Which of 10 crystals of four elements has a band gap of 4.74 eV, within 0.20 eV? To answer this, candidates are calculated one after another using G0W0@r2SCAN in VASP. Each structure had already been relaxed with r2SCAN, and these calculations were performed on the resulting geometries. The candidates, with their previously known mean atomic masses, are these:

```
candidate   structure  mean atomic mass (u)
Ba2TaAlO6       Fm-3m                  57.9
HfTiPb2O6      P4/mmm                  73.7
TaNbAg2O6          R3                  58.6
Ba2ZrGeO6       Fm-3m                  53.5
MgZn3W4N8        C2/m                  66.7
Al6Sb3As2P         Cm                  59.0
Li4SiGeS6          P1                  26.7
GaPbBO4          Pnma                  50.2
AlCu2BSe4         I-4                  60.1
Sr2TaAlO6       Fm-3m                  47.9
```

Earlier results for crystals of four elements show that those with a higher mean atomic mass mostly have a smaller band gap, and this guides the choice of candidates.

The first candidate is HfTiPb2O6, whose band gap comes out at 2.98 eV. The value falls short of the target, so the next candidate should have a lower mean atomic mass. AlCu2BSe4, at 60.1 u, gives 2.29 eV. Contrary to expectation, AlCu2BSe4 takes the value further from the target, which shows that the mean atomic mass does not determine everything. The search goes on. With the value below the target, a candidate with a lower mean atomic mass is needed, and Sr2TaAlO6 (47.9 u) gives 5.70 eV. A straight line through the two most recent results gives an estimated mean atomic mass of 51.3 u for the target. GaPbBO4, whose mean atomic mass of 50.2 u is the nearest available, gives 4.65 eV. This crystal is therefore the one being looked for.